The aim is to find the pressure at which the band gap of ZrGeO4 (I-4m2) reaches 3.865 eV, within 0.020 eV. Calculations with r2SCAN in GPAW are used to answer this. The crystal structures had been relaxed with PBEsol before these calculations. The choice is limited to 0, 2, 4, 6 and 8 GPa, because runs were possible only at these settings.

A first run at 0 GPa results in 3.606 eV.

With the first run at the limit of the range and its value too low, only the settings on the far side were left to try. 2 GPa came next and gave 3.692 eV.

From a straight line through the last two runs, the target should be reached near 6.0 GPa. The run at 6 GPa, the nearest available setting, gives 3.857 eV.

This meets the target within the tolerance, which ended the search.